Among 9 crystals of space group P4/mmm that contain iodine, I want one whose volume per atom is 27.96 Å³, within 0.70 Å³. I run PET-MAD-S 1.6 in UPET 0.3.1, one candidate after another. The mean atomic mass is known in advance for all candidates:

| candidate | mean atomic mass (u) |
|---|---|
| CsSnI2Br | 117.06 |
| Cs2LiInI6 | 114.90 |
| Na2CaIN | 45.39 |
| Li4PbSe2I2 | 71.86 |
| CsGeI2Br | 107.85 |
| CsPbI2Br | 134.76 |
| CsGeI2F | 95.67 |
| CsSnICl2 | 89.88 |
| CsPbIBr2 | 125.36 |

Previous results for crystals of space group P4/mmm that contain iodine link mean atomic mass and volume per atom. Those with a higher mean atomic mass mostly have a larger volume per atom, and I choose on that basis.

The first calculation, for CsPbI2Br, gives 47.83 Å³. Too high. Moving to a lower mean atomic mass, the next choice is Li4PbSe2I2 (71.86 u), which yields 27.80 Å³. This crystal meets the target. Done after two runs.